Target density for TaW6Mo (P2/m): search over biaxial strain in the (001) plane

At which biaxial strain in the (001) plane does the density of TaW6Mo (P2/m) reach 18.45 g/cm³, within 0.04 g/cm³? Calculations with PET-OMAD-S in UPET answer this. Only the settings -2, -1, 0, +1 and +2 % are available for runs.

At 0 %, the first calculation gives 18.06 g/cm³. With the value too low, the search moves toward -1 % because stretching a crystal usually lowers its density. That run gives 18.24 g/cm³. From a straight line through the last two results, the target lies near -2.2 %. At -2 %, the closest available setting, the result is 18.42 g/cm³. The tolerance is met, which completes the search after three runs.